We want to find the pressure at which ZnPbTe2 (R-3m) has a mean nearest-neighbour distance of 2.995 Å, allowing 0.002 Å either way. Each run is a calculation with SevenNet-0 in SevenNet 0.13.0. Runs are available at 0, 0.5, 1 and 1.5 GPa and at no other settings.

Starting at 0 GPa, the calculation returns 3.012 Å.

The value so far is too high. We know that pressure usually brings the atoms closer together, so the next setting to try is 0.5 GPa. It gives 3.001 Å.

The straight line through our last two points crosses the target near 0.77 GPa. Running at 1 GPa, the closest setting, gives 2.991 Å.

None of the available settings gives a result within the tolerance. The target of 2.995 Å falls between the results for 0.5 GPa and 1 GPa, which are neighbours. The closest is 1 GPa, with 2.991 Å. Linear interpolation between the two results suggests the target would be met at about 0.80 GPa.